We look for a crystal with a volume per atom of 23.37 Å³, give or take 0.60 Å³, among 10 crystals of three elements. The volume per atom is computed for one candidate after another, with PBE in VASP. We already have the mean atomic mass for all candidates, as listed below.

```
candidate  structure  mean atomic mass (u)
Ga4SbAs3        P3m1                 78.18
H3BrO            R3m                 19.79
TiSn2Te3        P4mm                111.35
YPtS2          P-6m2                 87.03
Ga3InN4        Pm-3m                 47.50
CsBe6C3         Cmmm                 22.30
Mg2Ti2O3       P-3m1                 27.48
CaYS6          Pm-3m                 40.17
Nb2WS2         P-3m1                 86.75
Zr2CrN2        P-3m1                 52.49
```

For crystals of three elements, earlier calculations suggest that the mean atomic mass and the volume per atom tend to rise together: a higher mean atomic mass mostly means a larger volume per atom. That guides which candidate to try.

1. The search begins with H3BrO. Its volume per atom is 15.67 Å³.
2. Too low a value calls for a higher mean atomic mass. The candidate Zr2CrN2, with 52.49 u, is calculated next and gives 15.78 Å³.
3. That is too low, so a crystal with a higher mean atomic mass is next: YPtS2, whose mean atomic mass is 87.03 u. It gives 19.49 Å³.
4. Below the target. TiSn2Te3 has a higher mean atomic mass, 111.35 u, and gives 36.27 Å³.

No candidate left to try has a mean atomic mass between 87.03 u and 111.35 u, which is where the results so far and the search rule place the wanted crystal. The search therefore ends without finding it. For reference, the closest value was 19.49 Å³, for YPtS2.